Using PBEsol in VASP 6.6.1, we searched for the pressure at which Al5BN6 (P3m1) has a lattice parameter a of 2.9929 Å, within 0.0020 Å. Only 0, 2.5, 5, 7.5 and 10 GPa are available as settings for the runs.

Starting at 0 GPa, we obtain 3.0360 Å.

The current result is too high. Because pressure usually shortens the lattice parameters, the search moved to 5 GPa, which gave 3.0130 Å.

From a straight line through the last two results, the target lies at about 9.4 GPa. At 10 GPa, the closest setting, the value is 2.9918 Å.

This meets the target within the tolerance. The search required three runs.